Looking through crystals of space group Cm that contain selenium for a suitable Young's modulus

The question here is which of 9 crystals of space group Cm that contain selenium has a Young's modulus of 45.59 GPa, within 1.00 GPa. The Young's modulus is calculated one candidate at a time with PET-OMat-S in UPET.

Earlier calculations give the volume per atom for every candidate, as shown in the following table.

| candidate | volume per atom (Å³) |
|---|---|
| Cu2AuAsSeS3 | 20.85 |
| Mg6Se5S | 26.29 |
| Zn6TeSe3S2 | 23.33 |
| NbBiSe4 | 28.98 |
| Cd6TeSe2S3 | 28.96 |
| Zn2Cd3Te2Se2S | 28.68 |
| Be6TeSe5 | 18.21 |
| ZnIn2TeSe3 | 30.32 |
| Hf4TeSe2S5 | 25.15 |

Earlier results for crystals of space group Cm that contain selenium show that those with a larger volume per atom mostly have a lower value of the Young's modulus. This was used to guide the choice of candidates. Starting with Be6TeSe5, the Young's modulus comes out as 121.76 GPa. This is too high, so the next candidate has a larger volume per atom: NbBiSe4, with 28.98 Å³. It gives 15.53 GPa. The last two results give a straight line. The target lies at a volume per atom of about 25.93 Å³. Of the candidates left, Mg6Se5S is closest (26.29 Å³). It gives 41.47 GPa. A linear estimate points to a volume per atom of about 25.86 Å³. Among the remaining crystals, Hf4TeSe2S5 is closest (25.15 Å³). For it, 63.62 GPa is found. Taking the results so far together with the rule that guided the search, the crystal we were looking for should have a volume per atom between 25.15 Å³ and 26.29 Å³. None of the remaining candidates falls in that range, so the search ends here without a match. The closest result was that of Mg6Se5S, at 41.47 GPa.